## Choosing from crystals of space group Pmmm that contain oxygen by mean nearest-neighbour distance

Among 8 crystals of space group Pmmm that contain oxygen, the aim is one with a mean nearest-neighbour distance of 2.0190 Å, within 0.0060 Å. Candidates are calculated one after another with PBEsol in VASP. Each candidate's mean atomic mass is known beforehand and listed here.

```
candidate,mean atomic mass (u)
SrHfTiPbO6,61.7
ZrNbO4,41.4
SnSiO4,35.1
Hf2TiNbO8,52.1
HfSnO4,60.2
TaVO4,49.3
TiVO4,27.1
HfNbV2O8,41.8
```

Earlier results for crystals of space group Pmmm that contain oxygen show that those with a higher mean atomic mass mostly have a larger mean nearest-neighbour distance. I used this to choose the candidates.

The first candidate is TiVO4, with a mean nearest-neighbour distance of 1.9151 Å.

Below the target. HfNbV2O8 has a higher mean atomic mass, 41.8 u, and gives 1.9641 Å.

A straight line through the last two results puts the target at a mean atomic mass of about 58.3 u. Of those left, HfSnO4 comes nearest (60.2 u), and it gives 2.0731 Å.

The linear estimate from the last two results is a mean atomic mass of about 51.1 u. The closest remaining candidate is Hf2TiNbO8, at 52.1 u, giving 2.0220 Å.

This is the crystal I was looking for, so the search ends here.